Among 12 films that contain gallium, we look for a minimum direct gap of 4.063 eV with a tolerance of 0.090 eV. The minimum direct gap of each candidate is calculated with PBEsol in the unnamed plane-wave code, one at a time.

The following table gives the mean nearest-neighbour distance of the candidates, taken from earlier calculations.

| candidate | crystal structure | film | mean nearest-neighbour distance (Å) |
|---|---|---|---|
| AgGaS2(110) | I-42d | 18.0 Å | 2.318 |
| GaInSb2(100) | Pmn2_1 | 8.9 Å | 2.686 |
| Sc2GaN3(100) | Cmc2_1 | 10.7 Å | 2.004 |
| Ga4Sb2AsP(11-20) | – | 8 Å, P at the surface | 2.449 |
| GaSb(11-20) | wurtzite | 10.8 Å | 2.626 |
| NbGaO4(100) | I-4m2 | 3.8 Å | 1.881 |
| Al2GaInSbAs3(010) | Cm | 8.3 Å | 2.489 |
| Al3Ga2Sb5(100) | C2 | 14.5 Å | 2.666 |
| Ga10Hg5Se6S4(010) | – | 9 Å, S at the surface | 2.476 |
| Al5GaN6(10-10) | P31m | 14.1 Å | 1.864 |
| AlGa2In2As5(11-20) | R3m | 8.2 Å | 2.476 |
| Ga2In3As3P2(11-20) | R3m | 4.1 Å | 2.425 |

The choice is guided by earlier results for films that contain gallium. In these, the crystals with a larger mean nearest-neighbour distance mostly have a smaller minimum direct gap. The first calculation is for Ga4Sb2AsP(11-20) and gives 0.931 eV. The result is below the target. The next choice is a crystal with a smaller mean nearest-neighbour distance: NbGaO4(100), at 1.881 Å. It gives 4.122 eV. The value is within the tolerance. This crystal is therefore the one sought, and the search ends after two runs.